The mean nearest-neighbour distance of Si7GeC8 (P3m1) should come to 1.8986 Å, within 0.0020 Å. Calculations in VASP with PBE show at which strain along [0001] under uniaxial stress this happens. Runs are possible only at -2.25, -1.5, -0.75 and 0 %.

We start at 0 % and get 1.9021 Å. The value so far is too high. Since stretching a crystal usually moves its atoms apart, the next run uses -1.5 %. It gives 1.8857 Å.

Since the results at -1.5 % and 0 % bracket the target, we try -0.75 % in between and get 1.8942 Å. The search ends without a match. The target of 1.8986 Å lies between the results for -0.75 % and 0 %, two neighbouring settings, yet both miss by more than the tolerance. 0 % comes closest and gives 1.9021 Å. Linear interpolation puts the target at about -0.33 %.